Search over strain along [010] under uniaxial stress for a prescribed minimum direct gap of Ga2AsP (Pmc2_1)

The aim here is to find the strain along [010] under uniaxial stress for which Ga2AsP (Pmc2_1) has a minimum direct gap of 0.825 eV, to within 0.020 eV. Calculations were carried out with Quantum ESPRESSO at the PBE level. Runs are available at 0, +1.2, +2.4 and +3.6 % and at no other settings.

Starting at +2.4 %, we obtain 0.650 eV. Since the first value is below the target and its dependence on the setting is not yet known, a second run at 0 % was made. The result is 0.825 eV. This meets the target within the tolerance, and the search is therefore complete.